We determine, through calculations with PBE+D3(BJ) in GPAW, the number of layers at which the electron affinity of GaS (R-3m) equals 4.00 eV within 0.01 eV. Because the runs could be performed only at 1, 2, 3 and 4 layers, the search for the wanted value is restricted to these settings.

We begin at 4 layers, which yields 4.03 eV. With the first run at a limit of the range and its value too high, the search could move in one direction only. It turned next to 2 layers, and the result was 3.96 eV. The target lies between the results at 2 layers and 4 layers, so the next run is at 3 layers, between the two. It gives 4.00 eV. This lies within the tolerance, so the search ends here.

The following table summarizes each of the runs described above, listed in the order they were made.

```
layers  electron affinity (eV)
4                         4.03
2                         3.96
3                         4.00
```